The strain along [111] under uniaxial stress at which BeTe (zinc blende) reaches a target phonon-limited electron mobility at 300 K

The question here is which strain along [111] under uniaxial stress sets the phonon-limited electron mobility at 300 K of BeTe (zinc blende) to 400.8 cm²/(V s), within 3.0 cm²/(V s), and we answer it with PBEsol calculations in Quantum ESPRESSO. The mobility also draws on other calculations: HSE06 bands from VASP, and GGA electron–phonon couplings from Quantum ESPRESSO. The available settings are -2, -1, 0, +1 and +2 %, and no others.

The search begins at 0 %, where the result is 457.9 cm²/(V s). To find the direction from a value that is too high, we add a run at +2 %, which yields 399.6 cm²/(V s). This lies within the tolerance of the target, so the search ends.